We looked for the pressure that brings the volume per atom of Mg2Zn3O5 (R3m) to 11.17 Å³, with a tolerance of 0.02 Å³, using LDA in SIESTA. The calculations could be done at 0, 1.5, 3 and 4.5 GPa only.

The run at 0 GPa comes out at 11.50 Å³. So far the value is too high. We know that pressure lowers the volume per atom, so the next step was 1.5 GPa, which gave 11.39 Å³.

From a straight line through the last two runs we expect the target at about 4.5 GPa. The nearest setting is 4.5 GPa, giving 11.18 Å³. This meets the target of 11.17 Å³ within the tolerance, which ends the search.